# Crystals that contain palladium: screening by Young's modulus

Which of 9 crystals that contain palladium has a Young's modulus of 65.85 GPa, within 6.00 GPa? The Young's modulus is calculated with MACE-MPA-0 in MACE, one candidate at a time.

For each candidate, the volume per atom is known from earlier calculations:

```
candidate      structure  volume per atom (Å³)
Fe2CoNi2Pd2Pt       Pmmm                13.130
NiPdIr2Si3Ge          Pm                14.389
Co5Pd3             P-6m2                12.791
Ga2Pd3Pt3           Fmmm                15.306
Mg2Pd             P6_222                19.296
Ni5Pd               C2/m                11.755
MnFePd              I4mm                13.774
CoNi2Pd             Cmmm                12.236
In4CuPd             I422                20.491
```

Among crystals that contain palladium, a larger volume per atom has mostly gone with a lower Young's modulus in earlier results. The choice of the next candidate relies on this, within crystals that contain palladium only.

1. The first candidate is NiPdIr2Si3Ge, with a Young's modulus of 191.47 GPa.
2. Too high: the search moves to a larger volume per atom, choosing In4CuPd (20.491 Å³). The result is 57.53 GPa.
3. A linear estimate through the last two points gives a volume per atom of about 20.112 Å³, so Mg2Pd, at 19.296 Å³, is next. It yields 65.64 GPa.

This crystal is the one sought, and the search ends after three runs.